The task is to find the biaxial strain in the (11-20) plane at which LaLuAl2O6 (P-3m1) has a minimum direct gap of 5.496 eV, to within 0.006 eV. I use HSE06@PBE in GPAW for the runs. The geometries come from a prior relaxation carried out with r2SCAN. The workflow only runs at a fixed set of settings, so I can choose among 0, +0.75, +1.5 and +2.25 % and no other values.

At +2.25 %, the first calculation yields 5.387 eV. Because the first run, at the end of the range, gave a value that was too low, I could only move in one direction. I chose +0.75 % and obtained 5.464 eV. The straight line through the last two results crosses the target at about +0.13 %. At the nearest setting, 0 %, I get 5.499 eV. The value is within the tolerance, which completes the search in three runs.